The aim is to identify which of 12 elemental crystals has a Fermi velocity of 3.030 ×10⁵ m/s, within 0.500 ×10⁵ m/s. The Fermi velocity is calculated for one candidate at a time, using RPBE in Quantum ESPRESSO.

Earlier calculations provide the volume per atom for every candidate, as summarised in the following table.

| candidate | structure | volume per atom (Å³) |
|---|---|---|
| Ta | hcp | 19.02 |
| V | hcp | 14.16 |
| Fe | bcc | 11.79 |
| W | hcp | 16.69 |
| Li | bcc | 21.05 |
| Nb | bcc | 18.45 |
| As | Pm-3m | 20.82 |
| Al | fcc | 16.72 |
| Ag | fcc | 18.65 |
| Ru | fcc | 14.00 |
| Cu | fcc | 12.38 |
| Co | fcc | 11.24 |

In earlier results for elemental crystals, those with a larger volume per atom have mostly shown a higher Fermi velocity. The search makes use of this relation when selecting candidates.

For Li, the first crystal considered, the calculation gives 8.473 ×10⁵ m/s. This is too high, so a crystal with a smaller volume per atom is chosen next: W, with a volume per atom of 16.69 Å³. It gives 4.991 ×10⁵ m/s. Fitting a straight line to the last two points gives a volume per atom of roughly 14.23 Å³ for the target. Among the candidates left, V, with 14.16 Å³, is closest. Its result is 2.990 ×10⁵ m/s. The value agrees with the target of 3.030 ×10⁵ m/s within the tolerance, so this crystal is the one being looked for.